## Finding a suitable density among crystals that contain tellurium

One by one, 17 crystals that contain tellurium are calculated with PBE in VASP 6.6.1, with the goal of finding a density of 3.752 g/cm³ within 0.100 g/cm³. We start from the mean atomic mass of the candidates, which is known and listed here.

| candidate | mean atomic mass (u) |
|---|---|
| BeTeS4 (Cmmm) | 44 |
| Mg7Te (P6_3/mmc) | 37 |
| Sn3Te (Pm-3n) | 121 |
| In2SnTe3 (P-4m2) | 122 |
| TiTe2 (P4/mmm) | 101 |
| Cd2Te (R-3m) | 117 |
| Hf2SnTe6 (P1) | 138 |
| NbMo3Te2 (P6/mmm) | 106 |
| Be3Te2Se (Immm) | 60 |
| SmAgTe2 (R-3m) | 128 |
| Sn2TeO3 (P-6m2) | 69 |
| TiCdTe3 (cubic perovskite) | 109 |
| SnTeS4 (P2/m) | 62 |
| ZnBe3Te4 (P-43m) | 75 |
| Be2Te (R3m) | 49 |
| Au2TeS3 (P-6m2) | 103 |
| ZnBe2Te2Se (I4/mmm) | 70 |

The choice of candidates is guided by earlier results for crystals that contain tellurium, in which a higher mean atomic mass usually came with a higher density. For Sn2TeO3, the first candidate, the calculated density is 5.078 g/cm³. Since the value is too high, we move to a crystal with a lower mean atomic mass, namely BeTeS4 at 44 u. Its result is 3.670 g/cm³. The value for BeTeS4, 3.670 g/cm³, lies close enough to 3.752 g/cm³, which concludes the search after two runs.